Finding the pressure that gives SiSnPbC (R3m) a chosen mean nearest-neighbour distance

I tried to determine the pressure at which SiSnPbC (R3m) reaches a mean nearest-neighbour distance of 2.339 Å, allowing a deviation of 0.002 Å. All runs were done with LDA in SIESTA. I could only run the calculations at 0, 1.5, 3 and 4.5 GPa.

For a starting point I chose 1.5 GPa. This gave 2.352 Å.

Because pressure usually brings the atoms closer together, and my value was too high, I tried 3 GPa next and obtained 2.338 Å.

Since this lies within the tolerance, I took it as the final result and stopped.

From an interpolation between the runs, 2.339 Å itself would be reached at about 2.89 GPa.